Which of 11 crystals of three elements has an effective hole mass of 0.211 mₑ, within 0.030 mₑ? The effective hole mass is calculated for one candidate at a time with PBE in GPAW 26.7.0. Previous calculations give the following band gaps for the candidates.

```
candidate  structure  band gap (eV)
Na3I2Br        P-3m1          3.311
Sc2GeSe4       I-4m2          0.527
CaReH9      P6_3/mmc          3.242
BaNa2S2        P-3m1          2.919
NbSbTe5           Pm          0.548
AlInP2          P3m1          1.468
AlGa5As6          R3          0.371
KLuS2           R-3m          2.354
SrZn2N2        P-3m1          0.477
Zr3TiO8        I-42m          3.373
Sc2SO2        I4/mmm          1.741
```

Among crystals of three elements, a larger band gap has in earlier results mostly gone together with a larger effective hole mass. The search makes use of this tendency.

1. KLuS2 is calculated first. Its effective hole mass is 0.510 mₑ.
2. Since the value exceeds the target, the next candidate has a smaller band gap. This is Sc2SO2 (1.741 eV), which yields 0.637 mₑ.
3. The value for Sc2SO2 runs counter to the rule of thumb, moving away from the target. Band gap is therefore not the sole guide, and further candidates are considered. Since the value exceeds the target, the next candidate has a smaller band gap. This is Sc2GeSe4 (0.527 eV), which yields 0.513 mₑ.
4. The result is too high, so a crystal with a smaller band gap is taken next: AlGa5As6, with a band gap of 0.371 eV. It gives 0.078 mₑ.
5. Since the value falls short of the target, the next candidate has a larger band gap. This is SrZn2N2 (0.477 eV), which yields 0.193 mₑ.

Since the value is sufficiently close to the target of 0.211 mₑ, this is the crystal that was being looked for. The search required five runs.